Task: find the strain along [0001] under uniaxial stress that brings the band gap of Li2NbBiO6 (R-3) to 3.730 eV (tolerance 0.006 eV). Method: PBE0@PBE, program: GPAW. The structures used here are those relaxed with PBEsol. Runs can be carried out at -0.75, 0, +0.75 and +1.5 % and at no other setting.

The search begins at 0 %, where the value is 3.691 eV.

Too low. To find the direction, a second run follows at −0.75 %, with the result 3.728 eV. The result lies within the tolerance, and the search stops here, after two runs.